The question was what biaxial strain in the (001) plane brings the mean nearest-neighbour distance of K2Te (antifluorite) to 3.548 Å, give or take 0.003 Å. I searched for the answer with PBE in SIESTA. I can't choose the setting freely. The runs can be done at -2, -1, 0, +1 and +2 % and at no other values.

My first run, at 0 %, gave 3.565 Å. The last result was too high, and since stretching a crystal usually moves its atoms apart, −2 % was the sensible next setting. That run gave 3.536 Å.

A straight line through the last two runs reaches the target at about −1.2 %. The nearest setting I could use was −1 %, and it gave 3.550 Å. Close enough to the target, so I stopped here.